We searched for the strain along [001] under uniaxial stress that brought the volume per atom of SiO2 (C2/c) to 14.74 Å³, within 0.03 Å³, using PET-MAD-S 1.6 calculations in UPET 0.3.1. The available settings were -1.6, -0.8, 0, +0.8 and +1.6 %, and no runs were made at other values.

A first run was made at 0 %. It gave 14.43 Å³. The next setting followed from physics: stretching a crystal usually gives it more volume. As the value was too low, we ran +0.8 %, which gave 14.59 Å³.

A linear estimate from the last two runs put the target at about +1.55 %, so we ran at +1.6 %, the closest setting available. It gave 14.74 Å³. This met the requirement, and no further runs were made.